Looking through germanium-doped crystals that contain nitrogen for the right substitution energy

To find which of 12 germanium-doped crystals that contain nitrogen reaches a substitution energy of −1.038 eV (within 0.200 eV), I calculated candidates one after the other using MACE-MPA-0+D3(BJ) in MACE.

Earlier calculations already give the change in volume per atom of every candidate, listed below.

| candidate | crystal structure | defect | change in volume (%) |
|---|---|---|---|
| ScInN2 | R-3m | Ge-doped, +1.2% biaxial strain in the (0001) plane, cell of 28 atoms | 3.531 |
| Mg2SiSnN4 | C2 | Ge-doped, cell of 32 atoms | 1.459 |
| Al3GaIn2N6 | P3m1 | Ge-doped, cell of 36 atoms | 4.498 |
| Si2N2O | Cmc2_1 | Ge-doped, cell of 30 atoms | 1.307 |
| Mg4Si3SnN8 | C2 | Ge-doped, cell of 32 atoms | 1.584 |
| In3P2N | Pm | Ge-doped, cell of 24 atoms | 5.282 |
| AlGaInN3 | Cm | Ge-doped, cell of 36 atoms | −1.685 |
| Zn2GaNO2 | Cmc2_1 | Ge-doped, cell of 36 atoms | 0.384 |
| Si3N4 | P31c | Ge-doped, cell of 28 atoms | 1.561 |
| Ca2NCl | R-3m | Ge-doped, cell of 28 atoms | 6.217 |
| Hf3Si3N8 | R3 | Ge-doped, cell of 28 atoms | 4.020 |
| GaN | zinc blende | Ge-doped, cell of 54 atoms | −0.122 |

To choose, I relied on what earlier results show for germanium-doped crystals that contain nitrogen: where the change in volume per atom is larger, the substitution energy is mostly higher too.

First up was Ge-doped Si2N2O, with a result of 2.873 eV. With the result too high, Ge-doped AlGaInN3 came next because of its smaller change in volume per atom (−1.685 %). It gave −0.964 eV. That puts it within the tolerance, so I stopped the search with this crystal.